The aim here is to find the pressure at which the volume per atom of Na2O (antifluorite) reaches 13.041 Å³, within 0.080 Å³. This is done with calculations using PBEsol in Quantum ESPRESSO. No settings other than 0, 2.5, 5 and 7.5 GPa can be used in the calculations.

A first run is made at 0 GPa, and it gives 14.168 Å³. Because pressure lowers the volume per atom, and the value at this point is too high, it makes sense to move to 2.5 GPa. This run gave 13.525 Å³. Following a straight line through the last two points, the target should be reached at about 4.4 GPa. At 5 GPa, the closest setting available, the result is 13.011 Å³. The result is within the tolerance, so the search is complete after three runs.